The biaxial strain in the (001) plane at which the density of SiGeN2O (Cc) comes to 3.631 g/cm³, within 0.005 g/cm³, is sought. Calculations were performed with PBEsol in Quantum ESPRESSO 7.5. No settings other than 0, +0.5, +1 and +1.5 % were considered in the calculations.

At 0 %, the first run yields 3.728 g/cm³. The next run used +0.5 %, which gave 3.697 g/cm³. This setting was chosen on the side indicated by physics, since stretching a crystal usually lowers its density and the preceding value was too high. By a linear estimate from the last two runs, the target lies at about +1.56 %. The run is made at the nearest available setting, +1.5 %, and gives 3.632 g/cm³. The deviation from the target is within the tolerance. The search was therefore closed.